This section reports on a search for the biaxial strain in the (010) plane at which La2IrSn4 (Amm2) attains a volume per atom of 27.720 Å³, with a tolerance of 0.040 Å³. All runs use SevenNet-0 in SevenNet. It should be noted that results can be obtained only at 0, +1, +2 and +3 %.

The initial run was made at 0 % and produced 27.239 Å³.
The value obtained so far is too low. Since stretching a crystal usually gives it more volume, the next run was made at +1 %, which gives 27.484 Å³.
A straight line through the last two runs reaches the target at about +2.0 %. The nearest available setting is +2 %, which gave 27.745 Å³.
The result is within the tolerance, so no further runs are required.